The search described below seeks the share of Pb replaced by Sn at which LaPb3 (Cu3Au type) has a Young's modulus of 58.0 GPa, within 1.0 GPa, with every run done with rev-vdW-DF2 in CP2K. Runs are available at 0, 33.3, 66.7 and 100 % and at no other settings, which means the setting in question can only be one of these.

The initial run is made at 33.3 % and gives 51.9 GPa.

Since the value is too low and one run cannot indicate the direction, a second calculation is carried out at 100 %, with a result of 60.7 GPa.

A straight line through the last two runs reaches the target at about 80 %, so the nearest available setting, 66.7 %, is taken next and gives 55.9 GPa.

Here the search stops short of success: the target 58.0 GPa lies between the results for 66.7 % and 100 %, with no setting in between, and neither result is within the tolerance. The closer one is 66.7 %, at 55.9 GPa, and linear interpolation suggests about 81 %.